Among 10 crystals of three elements, one with a density of 4.2 g/cm³, within 0.3 g/cm³, is sought. The density is calculated for one candidate after another with PBE in GPAW.

For every candidate, the mean atomic mass is already available, as listed below.

| candidate | structure | mean atomic mass (u) |
|---|---|---|
| NbCuO3 | R3c | 41 |
| SrSnO3 | P3m1 | 51 |
| NiAsSe | P2_13 | 71 |
| LiInSe2 | I-42d | 70 |
| AgPd2Sn | F-43m | 110 |
| ZrTiO4 | P2/c | 34 |
| ZrSi5C6 | P3m1 | 25 |
| GaTlAu | Imma | 157 |
| Mg3ZnSe4 | Pm-3m | 57 |
| ZrV2Si2 | I4/mmm | 50 |

Earlier results for crystals of three elements show that a higher mean atomic mass mostly goes with a higher density. This is used to guide the choice. For Mg3ZnSe4, taken first, the density is found to be 4.6 g/cm³. The result exceeds the target, and a candidate with a lower mean atomic mass is therefore chosen, namely SrSnO3 (51 u). It yields 5.9 g/cm³. Contrary to the rule of thumb, SrSnO3 gives a value further from the target, which shows that the mean atomic mass is not the only factor. The search goes on. Since the target has been exceeded, ZrSi5C6 is chosen for its lower mean atomic mass of 25 u, and it gives 3.7 g/cm³. From a linear estimate through the last two results, the target corresponds to a mean atomic mass of about 31 u. The closest remaining candidate is ZrTiO4, with 34 u, which yields 4.3 g/cm³. The crystal sought is thus found after four runs.